The aim is a Fermi velocity of 7.226 ×10⁵ m/s for AlCuAgPt (Pmmm), within 0.007 ×10⁵ m/s. The strain along [010] under uniaxial stress required is searched for with LDA in GPAW 26.7.0. Prior to these calculations, the structures had been relaxed with r2SCAN. Calculations are available for -1, -0.5, 0, +0.5 and +1 % only.

A first run at 0 % gives 7.193 ×10⁵ m/s.

As the result is too low and its dependence on the setting is not yet known, +0.5 % is tried as a second point. It yields 7.225 ×10⁵ m/s. The target of 7.226 ×10⁵ m/s is met within the tolerance, and the search is stopped.